## What thickness of a film with (010) faces brings NiGe (Pnma) to the wanted surface energy

We look for the thickness of a film with (010) faces that brings the surface energy of NiGe (Pnma) to 1.16 J/m², allowing a deviation of 0.01 J/m². Each run uses PBE in CP2K. We are restricted to runs at 3.5, 5.2, 7 and 8.7 Å.

Starting at 5.2 Å, we obtain 1.37 J/m². The value lies above the target, but from one run we cannot tell which way to move. A run at 7 Å gives 1.42 J/m². That step was in the wrong direction. On the other side, at 3.5 Å, the result is 1.16 J/m². No more runs are needed, since this result is within the tolerance of the target.